**Finding the strain along [111] under uniaxial stress that gives Zn2CuAu (Heusler) a chosen density**

We look for the strain along [111] under uniaxial stress at which Zn2CuAu (Heusler) has a density of 11.18 g/cm³, within 0.01 g/cm³, using PBE in SIESTA 5.4.2. Keep in mind that runs can be done only at -2, -1, 0, +1 and +2 %.

The search begins with a run at −1 %, which gives 11.12 g/cm³. The value so far is too low. Since stretching a crystal usually lowers its density, the next run uses −2 %, which gives 11.18 g/cm³. The result lies within the tolerance, and the search is done after two runs.